The aim of this series of runs is to find the biaxial strain in the (001) plane at which the minimum direct gap of Mg3ZnO4 (I4/mmm) reaches 4.143 eV, within 0.020 eV. Each run is an SCAN calculation in VASP 6.6.1. The calculations start from crystal structures that had previously been relaxed with PBEsol. Calculations in this data set can be run only at 0, +1.2, +2.4 and +3.6 %, and no intermediate settings are available.

The initial run is made at 0 % and gives 4.376 eV. The search began at one end of the settings, where the result turned out too high. Only one direction was left open after that, and the following run, at +1.2 %, gave 4.263 eV. A linear estimate from the last two runs places the target near +2.5 %, so the next run is made at the nearest available setting, +2.4 %. It yields 4.148 eV. That result lies close enough to the target of 4.143 eV, and no further runs were needed.